At what pressure does the minimum optical phonon frequency of WC (WC type) come to 599.29 cm⁻¹, within 1.00 cm⁻¹? This is settled by calculations with PBEsol in the unnamed plane-wave code. No settings other than 0, 2.5, 5 and 7.5 GPa were accessible to the calculations.

A first calculation at 0 GPa gives 591.47 cm⁻¹.

The first run, at the extreme end of the available settings, gives a value below the target, so only the settings on one side remain. The next is 5 GPa, which gives 607.21 cm⁻¹.

Drawn through the last two runs, a straight line meets the target at about 2.5 GPa. The next run is at 2.5 GPa, the nearest setting, and gives 599.38 cm⁻¹.

The result meets the target of 599.29 cm⁻¹ within the tolerance, so the search stops here.